The question is which of 8 crystals of three elements has a minimum direct gap of 1.334 eV, within 0.100 eV. The minimum direct gap is calculated with PBEsol+D3(BJ) in GPAW 26.7.0, one candidate at a time.

The volume per atom of each candidate is known from earlier calculations. The values are listed below.

| candidate | structure | volume per atom (Å³) |
|---|---|---|
| LiAlO2 | P6_3/mmc | 9.8 |
| AlInP2 | P-4m2 | 22.2 |
| Mg2SiO4 | spinel | 9.3 |
| GaAlN2 | R3m | 11.0 |
| Ba2SbI | P3m1 | 48.0 |
| AgHF2 | R-3m | 13.6 |
| NaInS2 | R-3m | 19.8 |
| Cd3Te2Se | P3m1 | 30.7 |

Among crystals of three elements, a larger volume per atom mostly goes with a smaller minimum direct gap. Earlier results show this. The search uses it as a guide.

Run 1: Mg2SiO4. Result: 5.077 eV.

The last result is too high. A crystal with a larger volume per atom is next. This is Ba2SbI, with a volume per atom of 48.0 Å³. It gives 1.341 eV.

The tolerance is met. This crystal is the result of the search.